Among 15 crystals of space group P-3m1 that contain nitrogen, one with a density of 10.674 g/cm³, within 0.200 g/cm³, was sought. Candidates were calculated one after another with PBE in VASP 6.6.1. The candidates and their known mean atomic masses are listed below.

```
candidate  mean atomic mass (u)
HfTaN2                     96.9
Ti5NbN6                    34.7
Zr2RuN3                    54.3
ZrTi2N3                    38.2
HfTi2N3                    52.7
ScGaInN3                   45.3
Cr2CN                      32.5
GaAlN2                     31.2
Nb2CN                      53.0
ZrRu2N3                    55.9
Zr3HfN4                    63.5
ZrHf2C2N                   81.0
Zr2MoN3                    53.4
Ti2CrCN2                   31.3
TiMo2N3                    47.0
```

The choice of candidates followed a trend seen in earlier results for crystals of space group P-3m1 that contain nitrogen: where the mean atomic mass was higher, the density was mostly higher as well.

The first calculation, for HfTi2N3, returned 8.464 g/cm³. Since the value fell short of the target, Zr3HfN4 was chosen for its higher mean atomic mass of 63.5 u. Its result was 8.773 g/cm³. Too low. A higher mean atomic mass was sought, and ZrHf2C2N, at 81.0 u, gave 10.799 g/cm³. With this result inside the tolerance, the crystal was identified and no further candidates were examined. The search used three runs.